The pressure is sought at which HfTi3Nb2N6 (P3m1) has a volume per atom of 10.170 Å³, to within 0.010 Å³. The volume per atom is calculated with r2SCAN using the unnamed code. Runs can be performed at 0, 2, 4 and 6 GPa, and at no other setting.

Starting at 4 GPa, the calculation returns 10.142 Å³.

It is known that pressure lowers the volume per atom. As the value was too low, the search moved to 0 GPa, and the result was 10.278 Å³.

With the target between the results at 0 GPa and 4 GPa, 2 GPa is chosen next. The result is 10.209 Å³.

Neither 2 GPa nor 4 GPa gives a result within the tolerance of the target value, although the target of 10.170 Å³ lies between their results and no setting lies between them. The best available result is 10.142 Å³, at 4 GPa. By linear interpolation, the target would be reached near 3.2 GPa.